For GaCuAg5Sn (Pmm2), the pressure is varied until the lattice parameter a is within 0.0050 Å of 4.5857 Å. The runs use PBE in VASP. No runs can be made at settings other than 0, 2.5, 5 and 7.5 GPa.

Starting at 5 GPa, the result is 4.6126 Å. The next run uses 7.5 GPa and gives 4.5841 Å. It was chosen because the value so far is too high and pressure usually shortens the lattice parameters. This run is within the tolerance. No further settings are tried.